Out of 16 crystals of space group Pm, which has a band gap of 0.358 eV, within 0.080 eV? I computed candidates one after another with PBE in GPAW 26.7.0 with local orbitals. All structures had been relaxed with PBEsol before these runs. The mean atomic mass is already known for each candidate:

```
candidate     mean atomic mass (u)
SrHfZn3CdSb4                 106.2
Zn6WTeN8                      51.0
Al2Ga2PN3                     33.3
Ga2In2AsP3                    67.1
Ge2SiN4                       32.8
Mg2ZnCdS4                     44.3
Al2Ga2AsP3                    45.2
Al2Ga2AsN3                    38.8
ZnGeTe3                      104.2
Y2Ti4AgAuO12                  43.3
Si3GeSn2N8                    36.2
In2B2AsP3                     52.4
Al4SbAsP2                     45.8
SrHfZnCd3Sb4                 115.6
MgZnGe2Te6                   100.1
HfGe2N4                       54.3
```

The choice uses a trend from earlier results for crystals of space group Pm: where the mean atomic mass is higher, the band gap is mostly smaller. Starting with Si3GeSn2N8: 2.016 eV. Above the target. A higher mean atomic mass is tried with MgZnGe2Te6 (100.1 u), which gives 0.000 eV. Fell short. Next, Ga2In2AsP3, whose mean atomic mass is lower at 67.1 u, gives 0.322 eV. This crystal fits, so the search stops.